The aim is to find the strain along [0001] under uniaxial stress that gives MgGeN2 (R-3m) a minimum direct gap of 3.349 eV, to within 0.007 eV. Runs with r2SCAN in VASP 6.6.1 settle the question. All calculations start from structures that had already been relaxed with PBEsol. Runs are available only at the following settings: -0.8, 0, +0.8 and +1.6 %.

At +0.8 %, the starting point, the result is 3.398 eV.

The value is above the target, and a single run cannot tell the direction. A second run at −0.8 % gives 3.495 eV.

The last two runs, joined by a straight line, give an estimate of about +1.61 %. The next run therefore goes to +1.6 %, the nearest available setting, giving 3.346 eV.

This is close enough to 3.349 eV, so no further runs are needed.